The aim is to find the biaxial strain in the (001) plane at which ZrHfNi2Si4 (Pm) has a volume per atom of 14.01 Å³ (tolerance 0.01 Å³). Calculations were run with PBEsol in Quantum ESPRESSO 7.5. The available settings are limited to -0.75, 0, +0.75 and +1.5 %.

A first calculation at 0 % returns 13.91 Å³.

The current value is too low, and stretching a crystal usually gives it more volume. The search therefore continued with +0.75 %, which produced 14.01 Å³.

This meets the target within the tolerance, and the search finished after two runs.